Finding the share of Cd replaced by Zn that gives LiCdAs (half-Heusler) a chosen Young's modulus

For LiCdAs (half-Heusler), we look for the share of Cd replaced by Zn at which the Young's modulus comes to 70.06 GPa, within 1.00 GPa. Each run is a calculation with PET-OMAD-S in UPET 0.3.1. Calculations are available only at the following settings: 0, 25, 50, 75 and 100 %.

A first run at 25 % yields 81.24 GPa.

Too high, then. One result alone does not show the direction, so the next run is at 75 %. The result is 93.52 GPa.

This takes us further from the target. A run on the other side, at 0 %, gives 70.27 GPa.

With this, the target of 70.06 GPa is met within the tolerance, and the search is complete.